Search among crystals of space group Pm-3m that contain sulfur for a specified heat capacity at 300 K

A crystal with a heat capacity at 300 K of 24.9 J/(K·mol of atoms), within 0.1 J/(K·mol of atoms), was searched for among 13 crystals of space group Pm-3m that contain sulfur. To this end, the heat capacity at 300 K was computed with VASP, using PBEsol, for one candidate at a time.

The following table lists the candidates together with their volume per atom, taken from earlier calculations.

| candidate | volume per atom (Å³) |
|---|---|
| Ba4TeS3 | 34.5 |
| Sr4Se3S | 29.1 |
| La4P3S | 26.1 |
| CaPb3S4 | 25.0 |
| La3PbS4 | 24.8 |
| La4Se3S | 26.6 |
| Ba4Se3S | 34.3 |
| Mg4Se3S | 19.5 |
| K8Se3S | 35.9 |
| Y4P3S | 21.6 |
| Ca4SeS3 | 23.2 |
| Y4SeS3 | 21.0 |
| Ca4Se3S | 24.6 |

For crystals of space group Pm-3m that contain sulfur, earlier results indicate that the heat capacity at 300 K is mostly higher when the volume per atom is larger. This relation was applied in selecting the candidates.

1. The search was started with Y4SeS3, giving 23.9 J/(K·mol of atoms).
2. The value being below the target, the next candidate was Sr4Se3S, which has a larger volume per atom (29.1 Å³). It gave 24.6 J/(K·mol of atoms).
3. Fitting a straight line to the last two results pointed to a volume per atom of about 32.6 Å³. Next was Ba4Se3S, with 34.3 Å³, the nearest available. Result: 24.8 J/(K·mol of atoms).

With this value, the crystal sought was found, and no further candidates were examined.